## Maximum zone-centre phonon frequency without LO shift across crystals that contain lutetium: locating a match

Here 13 crystals that contain lutetium are searched for a maximum zone-centre phonon frequency without LO shift of 737.6 cm⁻¹, within 10.0 cm⁻¹. LDA runs in GPAW take them one after another. Known from earlier calculations, the mean nearest-neighbour distance values of the candidates are as follows.

| candidate | structure | mean nearest-neighbour distance (Å) |
|---|---|---|
| LuHgSn | half-Heusler | 2.90 |
| LuMg | CsCl type | 3.13 |
| LuAu2 | I4/mmm | 2.91 |
| Lu3PbC | Pm-3m | 2.52 |
| LuIr | CsCl type | 2.84 |
| Lu3TlC | Pm-3m | 2.52 |
| LuIn3 | Cu3Au type | 3.15 |
| LuF3 | P-3m1 | 2.18 |
| LuNiSb | half-Heusler | 2.64 |
| LuBSe3 | R-3c | 2.10 |
| LuPdSb | half-Heusler | 2.76 |
| LaLuN2 | P4/mmm | 2.49 |
| LuPd3 | Cu3Au type | 2.81 |

The choice rests on earlier results for crystals that contain lutetium. There, the maximum zone-centre phonon frequency without LO shift is mostly lower where the mean nearest-neighbour distance is larger.

The first candidate is LuF3. Its maximum zone-centre phonon frequency without LO shift comes out as 460.6 cm⁻¹.

To bring the value up, the next candidate has a smaller mean nearest-neighbour distance: LuBSe3 (2.10 Å). It returns 740.2 cm⁻¹.

Done in two runs: this crystal is the one that was looked for.